The task is to find the share of Ga replaced by Al at which the density of GaBN2 (R3m) reaches 3.959 g/cm³, within 0.090 g/cm³. Calculations with PET-OMat-S in UPET answer this. Calculations are available only at 0, 33.3, 66.7 and 100 %.

The search starts at 100 %. The result is 3.276 g/cm³. The first run used an extreme setting. Its value was too low. Only settings on one side remain. The next run uses 66.7 %. It gives 3.917 g/cm³. The target of 3.959 g/cm³ is reached within the tolerance. The search ends after two runs.